Reaching a target mean nearest-neighbour distance in Se (Pbam) through the share of Se replaced by S

The question is at which share of Se replaced by S the mean nearest-neighbour distance of Se (Pbam) reaches 2.20 Å, within 0.02 Å. I answered it with rev-vdW-DF2 calculations in CP2K. Runs are restricted to the following settings: 0, 12.5, 62.5, 75 and 100 %.

The first run is at 0 % and gives 2.53 Å. The opening run was at the limit of the settings and gave too high a value. All other settings are therefore on the same side, and 12.5 % came next. It returned 2.47 Å. The direction was right, but the step was too small. Going further to 62.5 % gives 2.23 Å. Still short of the target, though moving the right way. A run further on at 75 % gives 2.19 Å. This is close enough to 2.20 Å, and the search ends after four runs. Interpolated, the exact target of 2.20 Å corresponds to about 71.9 %.